Finding a crystal with a given ionisation energy among films with (11-20) faces

Which of 12 films with (11-20) faces has an ionisation energy of 4.775 eV, within 0.060 eV? To answer this, the ionisation energy of one candidate after another is calculated with PBE in SIESTA 5.4.2. The geometries of the crystals come from an earlier relaxation with PBEsol.

For each candidate, the band gap has been computed before. The following table lists these values.

\begin{tabular}{lrrr}
\hline
candidate & crystal structure & film & band gap (eV) \\
\hline
Si2Sn(11-20) & P3m1 & 6.2 Å, H-capped & 1.507 \\
Si3GeSnC3(11-20) & R3m & 6.7 Å & 0.230 \\
Cd4As2S(11-20) & P3m1 & 4.4 Å & 2.001 \\
SnGeSiC(11-20) & R3m & 3.7 Å & 0.836 \\
Ca2NCl(11-20) & R-3m & 9.0 Å & 1.290 \\
AlGaInAs3(11-20) & P3m1 & 4.1 Å & 1.762 \\
MgCd3Te2S2(11-20) & R3m & 8.7 Å & 1.762 \\
YZnPO(11-20) & R-3m & 7.7 Å & 1.497 \\
MgHgTeSe(11-20) & R3m & 8.9 Å & 1.535 \\
AlAs(11-20) & wurtzite & 6.0 Å & 0.989 \\
Si2GeSn(11-20) & P3m1 & 8.1 Å, H-capped & 1.426 \\
AlAuO2(11-20) & R-3m & 5.8 Å & 0.822 \\
\hline
\end{tabular}

Previous work on films with (11-20) faces indicates that a larger band gap usually accompanies a higher ionisation energy. This relation helps decide which candidate to try next. For Si3GeSnC3(11-20), the first candidate, the result is 4.433 eV. To raise the value toward the target, we move to a larger band gap with SnGeSiC(11-20), whose band gap is 0.836 eV. Its result is 4.776 eV. That value is close enough to the target of 4.775 eV, so this crystal is the one sought.